Using biaxial strain in the (001) plane to adjust the volume per atom of MnFeCoNi (P2/m)

Our task is to find the biaxial strain in the (001) plane that brings the volume per atom of MnFeCoNi (P2/m) to 10.635 Å³, within 0.020 Å³. Each trial is a calculation with PBE, run in VASP 6.6.1. The available settings are limited to -2.25, -1.5, -0.75 and 0 %. Other settings cannot be computed.

The search begins at 0 %, and this run gives 11.051 Å³. Here the result is too high. Since stretching a crystal usually gives it more volume, we can tell where to look rather than guess. The next run uses −0.75 %, and it yields 10.897 Å³. The last two runs define a straight line. It meets the target at about −2.03 %, so we take the nearest setting, −2.25 %. The result is 10.625 Å³. That value is near enough to the target, so we stop after three runs.

All runs mentioned above are shown in the table below. Their order follows the order of the work.

| strain (%) | volume per atom (Å³) |
|---|---|
| 0 | 11.051 |
| −0.75 | 10.897 |
| −2.25 | 10.625 |